Search over share of Y replaced by Bi for a set density of YCuO2 (R-3m)

The question is which share of Y replaced by Bi brings the density of YCuO2 (R-3m) to 7.3 g/cm³, within 0.1 g/cm³. Calculations with SevenNet-0+D3(BJ) in SevenNet 0.13.0 answer it. The available settings are 0, 33.3, 66.7 and 100 %. No others can be run.

The first run, at 33.3 %, gives 5.8 g/cm³. The value is too low, and one run gives no direction. So the next run is at 100 %. It gives 7.3 g/cm³. This meets the target of 7.3 g/cm³ within the tolerance. The search stops after two runs.